Which of 14 crystals that contain barium has a minimum direct gap of 1.10 eV, within 0.09 eV? The minimum direct gap is calculated with LDA in VASP, one candidate at a time. Earlier calculations provide the formation energy of every candidate, listed below.

```
candidate      structure  formation energy (eV/atom)
Ba2NbBiO6          Fm-3m                      -2.828
BaSrHfTiO6          Pmm2                      -3.665
Ba2TiSnO6           P4mm                      -3.070
Ba4ZrSnO8           C2/m                      -3.103
BaCaTi2O6          Fm-3m                      -3.505
BaSn3Pb2O9        P4/mmm                      -2.046
BaLiTeF           P4/nmm                      -2.467
BaGeCO              P3m1                      -0.732
Ba6Na2BiSbO12        R-3                      -2.525
BaCaCl2F2           P4mm                      -3.469
BaTi2PbO6         P4/mmm                      -3.100
Ba2LaNbO6          Fm-3m                      -3.374
BaCaHf2O6           Amm2                      -3.750
Ba2TiSnO6           Amm2                      -3.065
```

Earlier results for crystals that contain barium show that a higher formation energy mostly goes with a smaller minimum direct gap. This guides the choice among the candidates. The first candidate is BaSrHfTiO6, with a minimum direct gap of 2.53 eV. Too high. Next is Ba6Na2BiSbO12, whose formation energy is higher at -2.525 eV/atom, giving 2.37 eV. Since the value is too high, the search moves to a higher formation energy: BaGeCO (-0.732 eV/atom), giving 1.06 eV. This crystal meets the target 1.10 eV within the tolerance and ends the search after three runs.